**HfTaNb2N4 (P2/m): density as controlled by pressure**

The aim is to find the pressure at which HfTaNb2N4 (P2/m) has a density of 11.437 g/cm³ (tolerance 0.020 g/cm³). Calculations were run with PBE in VASP. The available settings are limited to 0, 2.5, 5, 7.5 and 10 GPa.

Starting at 5 GPa, the value obtained is 11.518 g/cm³. It is known that pressure raises the density. As the value at this point was too high, 2.5 GPa was chosen next and returned 11.428 g/cm³. The value is accepted, being within the tolerance, and the search ends.